Pressure and the density of TaVSe5 (I4mm)

At which pressure does the density of TaVSe5 (I4mm) equal 4.108 g/cm³, within 0.009 g/cm³? The question is answered by PBEsol calculations in VASP. No settings other than 0, 0.5, 1, 1.5 and 2 GPa are accessible to calculation.

The initial run is made at 2 GPa and gives 4.293 g/cm³. At this stage the result was too high. It is known that pressure raises the density. Accordingly, the search moved to 1.5 GPa, where the calculated value was 4.245 g/cm³. A linear estimate from the last two runs places the target near 0.07 GPa. The closest available setting is 0 GPa, which gives 4.109 g/cm³. This result lies within the tolerance, and the search ended.